# A target mean nearest-neighbour distance among crystals of four elements

This search looks for a crystal with a mean nearest-neighbour distance of 2.61 Å, within 0.01 Å, among 10 crystals of four elements. The mean nearest-neighbour distance is calculated with Stillinger-Weber in LAMMPS 22 Jul 2025, one candidate at a time. For all candidates, the mean atomic mass is known in advance. It is listed in the following table.

| candidate | structure | mean atomic mass (u) |
|---|---|---|
| Hg4TeSe2S | Amm2 | 140 |
| Hg4TeSeS2 | Amm2 | 134 |
| Cd4HgTe4Se | R3m | 124 |
| Zn2CdHgTe4 | P3m1 | 119 |
| Cd3HgSe2S2 | Cm | 95 |
| ZnCd3Se2S2 | R3m | 78 |
| CdHgSeS | P3m1 | 106 |
| ZnHg2SeS2 | Cm | 102 |
| Cd3Hg2SeS4 | R3m | 95 |
| CdHgTeSe | Pmm2 | 130 |

Earlier results for crystals of four elements show that those with a higher mean atomic mass mostly have a larger mean nearest-neighbour distance. This guides the choice of candidates.

The search begins with Cd3Hg2SeS4, which gives a mean nearest-neighbour distance of 2.54 Å. The target is higher than this result. The next choice is CdHgSeS, whose mean atomic mass is higher, at 106 u. It gives 2.56 Å. Fitting a straight line to the last two results gives a mean atomic mass of about 133 u. Of the candidates left, Hg4TeSeS2 is closest, with 134 u. It yields 2.59 Å. The value falls short of the target. A crystal with a higher mean atomic mass is chosen next: Hg4TeSe2S, at 140 u. It gives 2.61 Å. This crystal meets the tolerance. The search among candidates is complete.